The question here is which share of Cl replaced by H brings the Debye temperature of LiCl (rock salt) to 1200.89 K, with a tolerance of 40.00 K. The runs were done with PBEsol in VASP. Keep in mind that runs can be done only at 0, 25, 50, 75 and 100 %.

The first run, at 50 %, gives 574.34 K. The result lies too low. A single run shows no direction, so we add one at 100 %, giving 1196.62 K. This meets the target of 1200.89 K within the tolerance, so no further runs are needed. In total the search took two runs.